We require a crystal, from 11 crystals that contain platinum, whose Young's modulus is 123.04 GPa (tolerance 5.00 GPa). Each candidate is calculated in turn with SevenNet at the SevenNet-0 level.

The formation energy of each candidate is known from earlier calculations and is listed below.

| candidate | structure | formation energy (eV/atom) |
|---|---|---|
| Sc2PdPtBi2 | R3m | -0.90 |
| Fe6Co2Ni3Pt | Pm | -0.06 |
| CoNi2PtSi4 | P2_1/m | -0.57 |
| MnCoNiPt | Imma | -0.14 |
| Fe2Ni5Pt | Pmmm | -0.04 |
| ZrAu7Pt | Imm2 | -0.27 |
| Ni3Pd2Pt3 | P4mm | 0.05 |
| MgPd2Pt5 | I4/mmm | -0.30 |
| Fe5Ni2Pt3 | P4/mmm | -0.13 |
| Al4CoNiPt2 | Pm | -0.76 |
| PtIrSiGe | Pm | -0.59 |

The selection draws on earlier results for crystals that contain platinum, in which a higher formation energy has mostly been accompanied by a higher Young's modulus.

The first calculation, for MnCoNiPt, yields 178.80 GPa.

Being too high, this points towards a lower formation energy. The candidate CoNi2PtSi4, with a formation energy of -0.57 eV/atom, gives 127.88 GPa.

The target is met by CoNi2PtSi4, at 127.88 GPa. The search took two runs.